## Which pressure brings the mean nearest-neighbour distance of Zn4SeS3 (P-43m) to a set value?

Which pressure gives Zn4SeS3 (P-43m) a mean nearest-neighbour distance of 2.3101 Å, to within 0.0060 Å? Runs with Stillinger-Weber in LAMMPS settle the question. You can run the calculation only at 0, 5, 10 and 15 GPa.

The first run, at 0 GPa, gives 2.3734 Å. The current value is too high. From physics we know that pressure usually brings the atoms closer together, so 5 GPa is the sensible next choice. It yields 2.3290 Å. The result approaches the target without reaching it, so 15 GPa comes next and gives 2.2752 Å. A straight line through the two latest points meets the target at roughly 8.5 GPa. At 10 GPa, the nearest setting, the result is 2.2976 Å. No setting reaches the target of 2.3101 Å. The neighbouring settings 5 GPa and 10 GPa give results on either side of it, but neither lies within the tolerance. The closer one is 10 GPa, with 2.2976 Å. A straight line between the two results crosses the target at about 8.0 GPa.